This section determines, by HSE06 calculations in the unnamed plane-wave code, the share of C replaced by Ge that brings the mean nearest-neighbour distance of SiC (wurtzite) to 2.186 Å with a tolerance of 0.030 Å. The set of permitted settings is limited to 0, 16.7, 50, 83.3 and 100 %, and any run must use one of these.

Starting at 0 % yields 1.880 Å. The first run was made at one end of the range of settings, and its value came out too low. Only settings on one side of it therefore remain, so 50 % was run next, giving 2.028 Å. Still short of the target, though heading the right way, so the next run goes on to 83.3 %. The result is 2.185 Å. This is within tolerance of the target, so the search ends here.